Matching a wanted volume per atom among crystals that contain iron

This section looks for one among 11 crystals that contain iron with a volume per atom of 10.97 Å³, within 0.30 Å³. Candidates are calculated one at a time with r2SCAN in the unnamed code. The table lists each candidate with its mean atomic mass, which is already known.

| candidate | structure | mean atomic mass (u) |
|---|---|---|
| LaFe2BiO6 | R3 | 56 |
| Al8Fe4Co3Ni | Pm-3m | 42 |
| GaFeO3 | R32 | 35 |
| Nb2Fe3Mo | R-3m | 75 |
| Fe8Si7Ge | R3 | 45 |
| FeAu7 | Im-3m | 179 |
| ZnFe2Co4Si | P4/nmm | 55 |
| FePdB2 | Pmn2_1 | 46 |
| MnFe3CoNi3 | Pmm2 | 57 |
| FeSn | P6/mmm | 87 |
| Lu2Fe3Si5 | Ibam | 66 |

Earlier work on crystals that contain iron gives a rule. A higher mean atomic mass mostly means a larger volume per atom. The search follows this rule.

1. The first calculation is for MnFe3CoNi3. Its volume per atom is 11.55 Å³.
2. This lies above the target. A crystal with a lower mean atomic mass is tried next: FePdB2, at 46 u. The result is 8.94 Å³.
3. On a straight line through the last two points, the target lies at a mean atomic mass of about 55 u. ZnFe2Co4Si, with 55 u, is nearest among those left. Its result is 11.06 Å³.

That matches the target. No further crystal needs to be checked.